# Which strain along [111] under uniaxial stress gives the target mean nearest-neighbour distance in NaI (rock salt)

The question is what strain along [111] under uniaxial stress brings the mean nearest-neighbour distance of NaI (rock salt) to 3.1932 Å, give or take 0.0007 Å. It is settled by PBEsol calculations in GPAW. Calculations are limited to -4.5, -3, -1.5 and 0 %.

The first run, at -4.5 %, gives 3.1892 Å. The value so far is too low. Since stretching a crystal usually moves its atoms apart, the next setting is -1.5 %, on the side this points to. It gives 3.1972 Å. A straight line through the last two runs reaches the target at about -3.0 %. The nearest available setting, -3 %, gives 3.1928 Å. That is within the tolerance, so the search ends here.